# Finding the share of S replaced by Se that gives MgS (rock salt) a target lattice parameter a

The target here is a lattice parameter a of 5.35 Å for MgS (rock salt), accepted within 0.01 Å. Runs at different values of the share of S replaced by Se are calculated with r2SCAN in VASP until one meets it. No run can be made at settings other than 0, 50, 75 and 100 %.

At 100 %, the first calculation gives 5.46 Å. The first run used the setting at one end of the available range, and its result was too high. Only settings on one side of it remain, so the next run uses 50 %, which gives 5.33 Å. Since the results at 50 % and 100 % lie on either side of the target, the next run is placed between them, at 75 %. It gives 5.40 Å. Since 50 % and 75 % are neighbours among the available settings and their results bracket 5.35 Å without either being within the tolerance, no setting satisfies the search. The best available is 50 %, at 5.33 Å. Linear interpolation gives about 57 % for the target.